# Search over strain along [110] under uniaxial stress for a target transverse strain of SrTiO3 (cubic perovskite)

For SrTiO3 (cubic perovskite), the question was at which strain along [110] under uniaxial stress its transverse strain would equal −0.35 %, within 0.04 %. It was answered with PET-MAD-S 1.6 calculations run in UPET 0.3.1. Runs were possible only at -2, -1, +1 and +2 %.

The first run, at −2 %, gave 0.49 %.

The last value was too high. The next setting, −1 %, was taken from the side indicated by the fact that a crystal that is stretched in one direction usually shrinks across it, and the run gave 0.24 %.

The straight line through the two latest points met the target at about +1.4 %. At +1 %, the nearest available setting, the result was −0.22 %.

A straight line through the last two runs reached the target at about +1.6 %. The nearest available setting was +2 %, which gave −0.44 %.

Between the adjacent settings +1 % and +2 %, the result passed through −0.35 % without either value landing within the tolerance. The recorded best was +2 %, with −0.44 %. On a straight line between the two results, the target would be reached at about +1.6 %.

The following table records every run described above, in order of execution.

```
strain (%)  transverse strain (%)
−2                           0.49
−1                           0.24
1                           −0.22
2                           −0.44
```